Suppose an ionisation energy of 6.03 eV is required, within 0.05 eV. Which of 11 sheets that contain zirconium provides it? We calculate candidates one at a time, using VASP with HSE06. Structural relaxation was not part of these runs: it had been done before with PBEsol. The band gap of each candidate is known from earlier calculations and is listed in the table below.

```
candidate,band gap (eV)
Zr4TeSeS6,0.928
Zr3Se2S4,1.444
ZrHf2SeS5,1.806
ZrTiSn2S8,1.688
Zr3TiSe8,0.606
ZrSe2,1.055
Zr2TiS6,1.384
ZrHfO4,6.223
Zr2SeS3,1.477
ZrTiSn2Se8,1.028
Zr2HfSe6,1.097
```

Since earlier results for sheets that contain zirconium show that a larger band gap mostly comes with a higher ionisation energy, the band gap serves as a guide.

To start, we take Zr3TiSe8, which gives 5.77 eV.

Too low, then. Next is ZrSe2, whose band gap of 1.055 eV is larger, and it yields 6.01 eV.

Here we have found the crystal in question, and no further run is needed.